Using PBE in VASP 6.6.1, we calculate the shear modulus of 12 crystals that contain chromium one by one until one reaches 107.6 GPa within 5.0 GPa. The table below lists the volume per atom of every candidate from earlier calculations.

```
candidate,volume per atom (Å³)
TiCrH (Amm2),10.11
CrFeB8 (P2/m),7.29
CrN (rock salt),8.91
Cr2CdSe4 (spinel),22.91
CrH2 (fluorite),5.77
Cs2CrAgCl6 (P-3m1),31.31
CrTe (rock salt),23.42
Cr3Mo (Fm-3m),12.66
Rb2CrAgF6 (Fm-3m),16.82
CrN (I4/mmm),8.85
K2NaCrF6 (Fm-3m),14.83
CrAgS2 (R3m),18.43
```

The choice follows a trend in earlier results for crystals that contain chromium: a larger volume per atom usually comes with a lower shear modulus.

Cs2CrAgCl6 comes first and gives 4.2 GPa. The result falls short of the target. We therefore pick CrAgS2, whose volume per atom is smaller at 18.43 Å³, and obtain 28.6 GPa. The value falls short, so we move to CrN (rock salt), with a smaller volume per atom of 8.91 Å³. It returns 104.1 GPa. With this result the search finds its crystal and stops after three runs.